Among 13 crystals that contain bismuth, the aim is to find a crystal with a maximum zone-centre phonon frequency without LO shift of 781.37 cm⁻¹, within 20.00 cm⁻¹. Each candidate is calculated in turn, using MACE-MPA-0+D3(BJ) in MACE.

The table below lists the volume per atom of each candidate, as known from earlier calculations.

```
candidate            volume per atom (Å³)
RbZr2BiO6 (P4/mmm)                   14.5
BiSbTe2Se (C2/m)                     31.1
LiBiBr4 (C2/m)                       29.9
Ta2InBiSe8 (P2)                      24.7
Bi2Sb2Te5S (Pm)                      31.7
Bi2Sb2Te3Se3 (C2/m)                  30.1
ScPb2BiO6 (Imm2)                     14.8
Ca2TaBiO6 (Amm2)                     21.0
MnBi2Te2Se2 (R3m)                    28.2
Cu2Bi2SeSO2 (P4mm)                   16.4
BiPTe2 (P3m1)                        28.2
AgBiAsI (R3m)                        27.8
Al3BiO6 (Cm)                         11.5
```

For crystals that contain bismuth, a larger volume per atom has mostly been found together with a lower maximum zone-centre phonon frequency without LO shift in earlier results. The search uses this to decide which candidate to calculate next.

The first calculation, for Bi2Sb2Te5S, yields 210.47 cm⁻¹. This is too low, so the next candidate should have a smaller volume per atom. The choice is Cu2Bi2SeSO2, whose volume per atom is 16.4 Å³, and it gives 415.67 cm⁻¹. Since the result lies below the target, a crystal with a smaller volume per atom is taken next: Al3BiO6, at 11.5 Å³, which gives 788.01 cm⁻¹. Since the result lies within the tolerance around the target of 781.37 cm⁻¹, this crystal is the one sought, and the search is complete.